Sought here is the strain along [0001] under uniaxial stress that gives BaAlSiH (P3m1) a phonon-limited hole mobility at 300 K along the stress of 71.0 cm²/(V s) within 0.6 cm²/(V s). The values come from PBEsol in Quantum ESPRESSO 7.5. Mobilities combine HSE06 bands (VASP) with GGA electron–phonon couplings (Quantum ESPRESSO). Sampling is restricted to -2.4, -1.6, -0.8 and 0 %, with nothing in between.

The search begins at −1.6 %, with a result of 75.0 cm²/(V s).

One point cannot show which way lowers the value, so a second run is made at 0 %: 69.0 cm²/(V s).

From the last two results, a straight line suggests roughly −0.53 %. The nearest choice is −0.8 %, which gives 71.3 cm²/(V s).

The target of 71.0 cm²/(V s) is met within the tolerance, and the search is complete after three runs.

For reference, every run from the steps above is collected here, in order.

```
strain (%)  phonon-limited hole mobility at 300 K along the stress (cm²/(V s))
−1.6                                                                      75.0
0                                                                         69.0
−0.8                                                                      71.3
```